Finding the biaxial strain in the (001) plane at which SiC (zinc blende) has the wanted density

Using PBEsol in GPAW 26.7.0, we search for the biaxial strain in the (001) plane that brings the density of SiC (zinc blende) to 3.229 g/cm³, accepting any result within 0.010 g/cm³. The setup allows runs at -3.6, -2.4, -1.2 and 0 % only, and nothing in between.

The first run, at 0 %, gives 3.203 g/cm³. Our current value was too low. Physics helps here: stretching a crystal usually lowers its density. That fixes the side of the next setting, -2.4 %, and the run there gave 3.308 g/cm³. We now know the target falls between -2.4 % and 0 %. The run at -1.2 %, inside that range, gives 3.254 g/cm³. We stopped here with no setting inside the tolerance. The results for -1.2 % and 0 %, two neighbouring settings, lie on either side of 3.229 g/cm³. The closest is -1.2 % with 3.254 g/cm³, and a straight line between the two points reaches the target near -0.6 %.

The table below lists all runs described above, in the order in which they were made.

| strain (%) | density (g/cm³) |
|---|---|
| 0 | 3.203 |
| -2.4 | 3.308 |
| -1.2 | 3.254 |